Which of 11 crystals that contain oxygen comes to a band gap of 4.33 eV, within 0.20 eV, is found by calculating the candidates one after another with BLYP in SIESTA. Previous calculations have established the formation energy of every candidate. These values are collected in the following table.

| candidate | structure | formation energy (eV/atom) |
|---|---|---|
| BPO4 | I-4 | -2.239 |
| MgTi2O5 | Cmcm | -3.252 |
| Ba3MgO | Pm-3m | -1.162 |
| NbVO4 | Cmmm | -2.678 |
| Ca3MgO | Pm-3m | -1.290 |
| Mn2CdSnO6 | R3 | -1.561 |
| Zr2HfPb3O9 | Cmmm | -2.661 |
| NaLaHf2O6 | I-42m | -3.455 |
| PbTiO3 | R3m | -2.487 |
| ZrHf3O8 | Amm2 | -3.734 |
| TiSiO4 | F-43m | -2.994 |

Earlier results for crystals that contain oxygen show that those with a higher formation energy mostly have a smaller band gap. This trend guides the choice among the candidates.

Starting with NbVO4, we find a band gap of 0.00 eV. This is too low, so the next candidate should have a lower formation energy: ZrHf3O8, with -3.734 eV/atom. It gives 4.22 eV. The value now falls within the accepted range around the target, so this is the crystal the search was after.